# Finding the strain along [1-100] under uniaxial stress that gives MnSe (NiAs type) the wanted uniaxial stress

We look for the strain along [1-100] under uniaxial stress at which MnSe (NiAs type) has a uniaxial stress of 0.40 GPa, within 0.07 GPa, and run PET-OMat-S calculations in UPET to find it. We can run the calculations only at -1, -0.5, +0.5 and +1 %.

We start at +1 % and get 0.70 GPa. The current value is too high. Physics tells us that more stretching needs more tensile stress. On that basis we pick +0.5 % next and get 0.36 GPa. With 0.36 GPa at +0.5 %, the search ends after two runs.